To find the share of Mo replaced by In at which Mo (bcc) has a mean nearest-neighbour distance of 2.77 Å (within 0.01 Å), I ran a series of PET-OMat-S calculations with UPET. Only 0, 12.5, 50, 87.5 and 100 % are available as settings for the runs.

The search begins at 50 %, which gives 2.87 Å. The result lies above the target, and a second run at 100 % is needed to see which way the value moves. It comes out at 3.30 Å. The change went the wrong way, so the next run is at 12.5 %, on the other side. That yields 2.77 Å. That is within the tolerance of the target, so the search stops here.